### A wanted energy above the bulk among sheets that contain tungsten

Among 12 sheets that contain tungsten, the one with an energy above the bulk of 0.473 J/m², within 0.004 J/m², is sought. The energy above the bulk is calculated for one candidate at a time, with PET-MAD-S 1.6+D3(BJ) in UPET.

Earlier work provides mean nearest-neighbour distance for each candidate, as listed in the following table.

| candidate | form | mean nearest-neighbour distance (Å) |
|---|---|---|
| WSe2 | 4 layers | 2.53 |
| WMoTeSe3 | 2 layers | 2.55 |
| WTeSe | single layer | 2.61 |
| WMoSe4 | single layer | 2.52 |
| WMo2S6 | single layer | 2.40 |
| WSeS | 5 layers | 2.45 |
| WMoTe2S2 | single layer | 2.51 |
| W3MoS8 | 2 layers | 2.41 |
| W2SnSe2S4 | 2 layers | 2.46 |
| W2Mo2Se3S5 | single layer | 2.43 |
| W3SeS5 | 2 layers | 2.42 |
| W3Se2S4 | 2 layers | 2.43 |

Among sheets that contain tungsten, a larger mean nearest-neighbour distance has mostly been found together with a lower energy above the bulk. The choice of candidates is guided by this.

1. The first candidate is WMo2S6. Its energy above the bulk comes out as 0.493 J/m².
2. This is too high. So a crystal with a larger mean nearest-neighbour distance is taken next: W2Mo2Se3S5, with 2.43 Å. It gives 0.475 J/m².

With this crystal, the search is complete after two runs.